Which biaxial strain in the (001) plane gives Hf2Pd (I4/mmm) a volume per atom of 18.817 Å³, within 0.010 Å³? This is determined with PBEsol in Quantum ESPRESSO. The available settings are limited to -1, -0.5, 0, +0.5 and +1 %.

The search starts at 0 %, with a result of 18.790 Å³.
The value so far is too low. Since stretching a crystal usually gives it more volume, the next run uses +1 %, which gives 18.923 Å³.
The target lies between the results at 0 % and +1 %, so +0.5 % is next. It gives 18.856 Å³.
No setting meets the tolerance. The target of 18.817 Å³ lies between the results for the neighbouring settings 0 % and +0.5 %, but neither is close enough. The closer is 0 %, with 18.790 Å³. A straight line between the two reaches the target at about +0.20 %.